To identify which of 11 crystals of space group P3m1 reaches a longitudinal speed of sound of 6.9 km/s, within 0.1 km/s, the candidates are calculated in turn with PET-MAD-S 1.6 in UPET 0.3.1.

The mean atomic mass of each candidate is already known and is listed below.

```
candidate,mean atomic mass (u)
AlWN2,60
Al2In4Sb5P,96
MgHgS2,72
CdHgTeS,118
MgZnPbS3,66
NbSi2C3,31
Cd5Hg3SeS7,92
Ti2W3CN4,72
Mg4TeSeS2,46
AlGaIn4Sb2As4,92
HfTiCN,63
```

The choice is guided by earlier results for crystals of space group P3m1, in which those with a higher mean atomic mass mostly have a lower longitudinal speed of sound.

1. For Al2In4Sb5P, taken first, the longitudinal speed of sound is found to be 3.9 km/s.
2. The value lies below the target. The next candidate, AlWN2, has a lower mean atomic mass (60 u) and yields 6.9 km/s.

The target is met by this crystal, so no further candidates are examined.